# Adjusting share of As replaced by P to reach a chosen volume per atom in GaAlAs2 (Cm)

For GaAlAs2 (Cm), I searched for the share of As replaced by P that brings the volume per atom to 20.6 Å³ ± 0.1 Å³. All runs used WC in SIESTA. In this setup, runs are possible only at 0, 33.3, 66.7, 83.3 and 100 %.

I began with a run at 66.7 %, which gave 21.4 Å³. With the value too high and only one run done, I chose 100 % as a probe. It gave 20.6 Å³. The result lies within the tolerance of the target, so no further runs are needed.